One candidate at a time, the density of states near the Fermi level of 14 crystals that contain tantalum is calculated with PBE in VASP 6.6.1 until one lies within 0.03 states/eV per atom of 0.87 states/eV per atom.

The table below lists the volume per atom for each candidate, taken from earlier calculations.

| candidate | structure | volume per atom (Å³) |
|---|---|---|
| HfTaWC3 | Imm2 | 11.31 |
| Hf2TaNbC4 | P4/mmm | 11.83 |
| TiTa3VC5 | I4mm | 10.68 |
| TaMoC2 | R-3m | 10.84 |
| TaCo5IrMo | Amm2 | 12.38 |
| Ta6ZnNi | Pm-3 | 16.95 |
| Ta2MoC3 | I4/mmm | 11.00 |
| TaNbMo2As4 | Pm | 17.25 |
| ScTaMo2 | P2/m | 17.50 |
| Ti3TaSi4 | Pm | 15.00 |
| HfTaNbC3 | I4mm | 11.63 |
| TiTa5N3 | Cm | 13.28 |
| TaNbMn2Ru4 | R-3m | 14.86 |
| Ta2Ir | I4/mcm | 17.61 |

Guiding the choice is a trend seen in earlier results for crystals that contain tantalum, where a larger volume per atom mostly goes with a higher density of states near the Fermi level. Starting with HfTaWC3, the calculation gives 0.34 states/eV per atom. Too low. Next comes Ti3TaSi4, whose volume per atom is larger, at 15.00 Å³, and its result is 0.48 states/eV per atom. Since the result is below the target, the next candidate has a larger volume per atom. The choice is Ta2Ir (17.61 Å³), which gives 0.86 states/eV per atom. This crystal is the one the search was looking for, found after three runs.